There are 14 point defects in crystals that contain zinc to choose from. The aim is a maximum gap near the Fermi level of 7.1 eV, within 0.1 eV. Candidates are calculated one after the other with HISS in the unnamed plane-wave code.

The following table lists the distance to the site's neighbours of the candidates. Each value is taken from earlier calculations.

| candidate | crystal structure | defect | mean distance to neighbours (Å) |
|---|---|---|---|
| ZnGeSb2 | I-42d | Cd-doped, cell of 32 atoms | 2.75 |
| Zn2Sn2SbAs3 | C2 | Cd-doped, cell of 32 atoms | 2.65 |
| Cu2ZnSnSe4 | I-42m | Nb-doped, cell of 40 atoms | 2.48 |
| Zn3Hg2Se5 | R3m | Cd-doped, cell of 30 atoms | 2.64 |
| ZnTe | wurtzite | Hg-doped, cell of 36 atoms | 2.79 |
| Ca3Zn2Cu2P4 | P-3m1 | Sb-doped, cell of 33 atoms | 2.52 |
| ZnCuAgSnTe4 | I-4 | Ti-doped, cell of 32 atoms | 2.62 |
| ZnGa2S4 | P-42m | Cd-doped, cell of 28 atoms | 2.49 |
| InGaZnO4 | R3m | Sb-doped, cell of 28 atoms | 2.27 |
| ZnGeAs2 | I-42d | Sn-doped, cell of 32 atoms | 2.57 |
| ZnS | wurtzite | Ir-doped, cell of 36 atoms | 2.38 |
| ZnSnAs2 | I-42d | Pb-doped, cell of 32 atoms | 2.67 |
| Cu2ZnSnS4 | I-42m | Se-doped, cell of 32 atoms | 2.64 |
| ZnAl2O4 | spinel | Ga-doped, cell of 56 atoms | 1.96 |

Earlier results for point defects in crystals that contain zinc help here. In them, distance to the site's neighbours and maximum gap near the Fermi level mostly move in opposite directions. The choice of candidate follows from this.

1. First, Sb-doped InGaZnO4 is calculated. Its maximum gap near the Fermi level is 2.2 eV.
2. The value is too low. We therefore choose a crystal with a smaller distance to the site's neighbours. That crystal is Ga-doped ZnAl2O4, with 1.96 Å. It gives 7.1 eV.

This crystal meets the target within the tolerance. No further candidates are needed.